Picking a candidate from crystals that contain beryllium with a given band gap

We have 9 crystals that contain beryllium and want the one whose band gap is 2.28 eV, give or take 0.09 eV. Each candidate is calculated separately with PBE in GPAW. Earlier calculations give the following mean nearest-neighbour distances for the candidates:

\begin{tabular}{lr}
\hline
candidate & mean nearest-neighbour distance (Å) \\
\hline
Be2TeSe (Cm) & 2.30 \\
BeNiCu2 (P4/mmm) & 2.44 \\
Zn2BeTeS2 (Imm2) & 2.33 \\
Be3CdSe2S2 (P3m1) & 2.20 \\
BeGeAsP (R3m) & 2.26 \\
ZnBe3Hg2Te6 (P3m1) & 2.56 \\
La2Be3AsP3 (P-6m2) & 2.34 \\
BeCd3Se2S2 (P3m1) & 2.45 \\
Ca3BeF8 (Cmmm) & 2.07 \\
\hline
\end{tabular}

What helps in picking candidates is that, for crystals that contain beryllium, earlier results mostly pair a larger mean nearest-neighbour distance with a smaller band gap. I started with Zn2BeTeS2, which gives 1.33 eV. We are below the target, so I chose BeGeAsP, which has a smaller mean nearest-neighbour distance (2.26 Å). The calculation gives 0.00 eV. With BeGeAsP the value went the wrong way, which shows that the mean nearest-neighbour distance is not the only factor. To bring the value up, the next candidate needs a smaller mean nearest-neighbour distance. That is Ca3BeF8, with 2.07 Å, which gives 5.42 eV. A linear estimate from the last two results suggests a mean nearest-neighbour distance of about 2.18 Å. Among those left, Be3CdSe2S2 is closest with 2.20 Å. Its result is 2.25 eV. So this crystal is the one, found after four runs.